## Matching a wanted effective hole mass among crystals that contain cadmium

Among 10 crystals that contain cadmium, we look for one with an effective hole mass of 2.11 mₑ, within 0.07 mₑ. The effective hole mass is calculated with r2SCAN in GPAW 26.7.0 for one candidate after another.

The minimum direct gap of each candidate is known from earlier calculations and is listed below.

```
candidate   structure  minimum direct gap (eV)
Ga2CdGeAs4      I-42m                    0.450
Zn3CdSeS3        Amm2                    1.592
Mg2CdWSe6        Imm2                    0.535
Be3Cd3SeS5       P3m1                    2.104
AlInCdTe4         I-4                    1.809
CdPbSeS        P6_3mc                    1.636
Zn2CdTe3       Cmc2_1                    1.579
CdF2         fluorite                    4.236
V2Cd2O7          C2/m                    3.036
GaInCdSe4         I-4                    1.654
```

For crystals that contain cadmium, earlier results suggest that minimum direct gap and effective hole mass mostly rise together. A candidate with a larger minimum direct gap is therefore likely to have a larger effective hole mass, and we choose accordingly.

We begin with AlInCdTe4, for which the calculation gives 0.31 mₑ. The result is below the target. We therefore try CdF2, with a larger minimum direct gap of 4.236 eV, and obtain 2.75 mₑ. The value lies above the target. Moving to a smaller minimum direct gap, we calculate V2Cd2O7, whose minimum direct gap is 3.036 eV, and get 2.07 mₑ. The search is finished, since this crystal comes close enough to 2.11 mₑ. It took three runs.